## Crystals of space group P1: selection by Young's modulus

This entry seeks a crystal with a Young's modulus of 208.34 GPa, within 8.00 GPa, among 17 crystals of space group P1. Each candidate is calculated in turn with SevenNet-0, using SevenNet. For each candidate, the volume per atom has already been calculated. The values are as follows.

| candidate | volume per atom (Å³) |
|---|---|
| LiCuAgTeS3I | 24.86 |
| Hf3WO8 | 11.69 |
| SiGeSnO6 | 15.27 |
| NaLi7HfO6 | 9.76 |
| ScNb2VB4 | 11.30 |
| Li2SeC2SN2 | 22.77 |
| Zn4Sn4Sb2AsP5 | 25.55 |
| TiSiGe2N4O2 | 14.30 |
| ZrHf2Si3O12 | 16.29 |
| Nb4As3P | 17.56 |
| MgSi2Ge2Sn3N8 | 13.40 |
| MgSiGeSnN4 | 12.97 |
| Al3GaIn2P2N4 | 15.27 |
| TiSi2GeN4O2 | 13.56 |
| Al5In3O12 | 9.84 |
| Sr3CaIn2Pd4 | 25.70 |
| Li8SeS3O16 | 12.67 |

Among crystals of space group P1, a larger volume per atom has mostly gone with a lower Young's modulus in earlier results, and the choice is guided by this. For Al5In3O12, the first candidate, the Young's modulus comes out at 224.34 GPa. The value lies above the target, so ScNb2VB4, whose volume per atom of 11.30 Å³ is larger, is calculated next, giving 209.89 GPa. This crystal meets the target within the tolerance and is the one sought, found after two runs.